For HfCdAs2O8 (I-4m2), I'm looking for the biaxial strain in the (001) plane that gives a mean nearest-neighbour distance of 1.792 Å ± 0.001 Å, using CHGNet 0.3.0 in the chgnet package. The runs are limited to the following settings: -2.4, -1.6, -0.8 and 0 %.

Starting point -0.8 %, result 1.802 Å. The value so far is too high. Since stretching a crystal usually moves its atoms apart, the next run goes to -2.4 %, which gives 1.792 Å. Good enough. The search ends here, after two runs in total.